Calculations (PBEsol, Quantum ESPRESSO 7.5) are used to find at which thickness of a film with (111) faces the minimum direct gap of Ca2Si (antifluorite) equals 0.855 eV, to within 0.020 eV. Relaxation of the structures had been done with r2SCAN in advance. Only the settings 4.1, 8.3, 12.4 and 16.6 Å are available for calculation.

The first run is made at 4.1 Å. Result: 1.051 eV. Since the first run, at the outermost setting, came out too high, the search is confined to the settings on one side of it. The next run, at 8.3 Å, gave 0.865 eV. This meets the target of 0.855 eV within the tolerance. No further runs were made.